The aim is to find the pressure at which K2Sn2Se5 (C2/c) has a lattice parameter c of 11.815 Å (tolerance 0.010 Å). Calculations were run with PET-MAD-S 1.6 in UPET. The available settings are limited to 0, 1.5, 3 and 4.5 GPa.

Run 1 is at 1.5 GPa and gives 11.919 Å. The value so far is too high. Since pressure usually shortens the lattice parameters, the next run used 4.5 GPa, which gave 11.742 Å. From a linear estimate the target should lie at roughly 3.3 GPa. The run is made at 3 GPa, the closest available setting, and returns 11.820 Å. The value is accepted, being within the tolerance, and the search ends.